To locate the biaxial strain in the (110) plane at which Fe (bcc) attains a mean nearest-neighbour distance of 2.4036 Å within 0.0008 Å, we performed OFR2 calculations in VASP 6.6.1 at several settings. Runs are available at 0, +1, +2 and +3 % and at no other setting.

Starting at 0 %, we obtain 2.4187 Å. The extreme setting used in the first run produced a value that was too high, which leaves only one side of the range open. The run with +1 % follows and gives 2.4139 Å. A linear estimate based on the two latest runs puts the target near +3.1 %. Running at +3 %, the nearest available setting, we obtain 2.4032 Å. The target of 2.4036 Å is thus met within the tolerance, which concludes the search.